Using Quantum ESPRESSO 7.5 with PBEsol, we search for the biaxial strain in the (001) plane giving CoNi3 (Cmmm) a volume per atom of 10.15 Å³, within 0.03 Å³. Only the settings -2, -1, 0, +1 and +2 % are available for runs.

We start at -1 % and obtain 10.25 Å³. Next comes -2 %, chosen because stretching a crystal usually gives it more volume and the value so far is too high. This run gives 10.13 Å³. This lies within the tolerance of the target, so the search ends after two runs.